### Tuning the ionisation energy of ZrS2 (CdI2 type) by number of layers

Calculations with SCAN in VASP are used to determine the number of layers at which ZrS2 (CdI2 type) has an ionisation energy of 6.711 eV, within 0.003 eV. The crystal structures were relaxed beforehand with PBE+D3(BJ). Runs can be carried out at 1, 2, 3 and 5 layers, and at no other settings.

At 1 layer, the initial calculation yields 6.732 eV. Because the opening run at the extreme end of the range already produced a value above the target, the search could move in one direction only. At 3 layers the result was 6.702 eV.

As the target lies between the results for 1 layer and 3 layers, the next setting chosen is 2 layers, with a result of 6.709 eV. That value is acceptable, and the search is complete.